Which of 12 crystals of space group Pm has a formation energy of -2.171 eV/atom within 0.100 eV/atom? Candidates are calculated one at a time with PBEsol in VASP 6.6.1.

Known mean nearest-neighbour distances of the candidates, from earlier calculations, are as follows.

| candidate | mean nearest-neighbour distance (Å) |
|---|---|
| MnCrNi2As2 | 2.3500 |
| Mg3Zn3W2N8 | 1.9378 |
| Ti2W2Si3Ge | 2.5741 |
| Cs2Mg2I3BrCl2 | 2.8735 |
| Ca2ZrSnO6 | 2.0907 |
| Hf3IrSi4 | 2.5387 |
| ZrHfSi2O8 | 1.7388 |
| Si2GeSnO8 | 1.8346 |
| Y6ZnSiN8 | 2.1120 |
| MnFe3Co4P4 | 2.1749 |
| Sc3Al3Ga2N8 | 1.9345 |
| Si2Ge3SnAs8 | 2.4280 |

For crystals of space group Pm, earlier results show that those with a larger mean nearest-neighbour distance mostly have a higher formation energy. The next candidate is chosen on this basis. Y6ZnSiN8 is calculated first. Its formation energy is -1.386 eV/atom. To bring the value down, a crystal with a smaller mean nearest-neighbour distance is taken: Si2GeSnO8, at 1.8346 Å. Its result is -2.204 eV/atom. This crystal satisfies the requirement, so no further candidates are checked. Total: two runs.